**Matching a set Young's modulus within crystals of three elements**

Among 12 crystals of three elements, one with a Young's modulus within 10.0 GPa of 76.7 GPa is sought. Calculations with PBEsol in GPAW 26.7.0 are run for one candidate at a time.

From earlier calculations, the candidates have the following values of the mean nearest-neighbour distance.

| candidate | structure | mean nearest-neighbour distance (Å) |
|---|---|---|
| CsScSe2 | R-3m | 2.92 |
| Si3SnC4 | Amm2 | 1.92 |
| SrCa2F6 | I4/mmm | 2.38 |
| HfSnS4 | I-4 | 2.40 |
| LiCd2Pt | Heusler | 2.79 |
| LaScO3 | P-6m2 | 2.21 |
| AlNiRu | P3m1 | 2.51 |
| ZnCdTe2 | R3m | 2.67 |
| CsScCl3 | cubic perovskite | 2.74 |
| ScInN2 | P4/mmm | 2.27 |
| NaYS2 | R-3m | 2.76 |
| Si7Ge8Sn | P-4m2 | 2.42 |

Earlier results for crystals of three elements show that those with a larger mean nearest-neighbour distance mostly have a lower Young's modulus. This guides the choice of candidates.

Starting with LaScO3, the calculation gives 102.2 GPa.

The result exceeds the target. Moving to a larger mean nearest-neighbour distance, the next candidate is ScInN2 (2.27 Å), which gives 298.8 GPa.

Contrary to the rule of thumb, ScInN2 took the value further from the target. Clearly mean nearest-neighbour distance does not decide everything, and the search continues. Since the value is above the target, a candidate with a larger mean nearest-neighbour distance is chosen: CsScSe2, at 2.92 Å. Its result is 64.5 GPa.

Following a straight line through the previous two results, a mean nearest-neighbour distance of about 2.89 Å should hit the target. The candidate nearest to that is LiCd2Pt (2.79 Å), giving 76.2 GPa.

That makes it the crystal sought, and the search stops after four runs.